Among 14 carbon interstitials, the aim is to find one with a defect formation energy of 3.0 eV, within 0.2 eV, by calculating the defect formation energy with PET-OMat-S in UPET 0.3.1 for one candidate after another.

The table below summarises the maximum shift of a host atom of the candidates, known from earlier calculations.

```
candidate   crystal structure                                                                     defect  max. shift of a host atom (Å)
Hf                        fcc                                           C interstitial, cell of 28 atoms                          0.052
Zr2InC               P6_3/mmc                                           C interstitial, cell of 33 atoms                          0.174
CrAuS2                   R-3m                                           C interstitial, cell of 33 atoms                          1.016
Al2Cu            antifluorite                                           C interstitial, cell of 25 atoms                          0.431
Ti3Al8Mo                 Amm2                                           C interstitial, cell of 37 atoms                          0.139
Pt                       R-3m  C interstitial, +2.4% biaxial strain in the (111) plane, cell of 28 atoms                          0.074
TaSiC2                 P6_3mc                                           C interstitial, cell of 33 atoms                          0.420
MnNi3              Cu3Au type                                           C interstitial, cell of 33 atoms                          0.079
TaNbC                    P2/m                                           C interstitial, cell of 25 atoms                          0.118
Nb6C5N                  P-31m                                           C interstitial, cell of 37 atoms                          0.350
TiN                 rock salt                                           C interstitial, cell of 33 atoms                          1.257
Li2Ga4PtRh               R-3m                                           C interstitial, cell of 33 atoms                          0.616
Ta5NbN6                    Pm                                           C interstitial, cell of 25 atoms                          2.239
CrAlMo                   I4mm                                           C interstitial, cell of 28 atoms                          0.581
```

Among carbon interstitials, a larger maximum shift of a host atom has mostly gone with a higher defect formation energy in earlier results, and this guides the search.

To begin with, the C interstitial in TiN is calculated and yields 5.5 eV. Too high a result calls for a smaller maximum shift of a host atom, and the C interstitial in Al2Cu, with 0.431 Å, gives 2.5 eV. A straight line through the last two results puts the target at a maximum shift of a host atom of about 0.569 Å. Of those left, the C interstitial in CrAlMo comes nearest (0.581 Å), and it gives 0.3 eV. With the C interstitial in CrAlMo, the result moved further from the target, against the guide, so the maximum shift of a host atom alone does not settle the matter. The search goes on. Since the result is too low, the next candidate has a larger maximum shift of a host atom. This is the C interstitial in CrAuS2, at 1.016 Å, and it gives 3.7 eV. Next, because the value is too high, comes the C interstitial in Li2Ga4PtRh, whose maximum shift of a host atom of 0.616 Å is smaller. Its result is 3.1 eV. The crystal thus meets the target within the tolerance, and the search ended.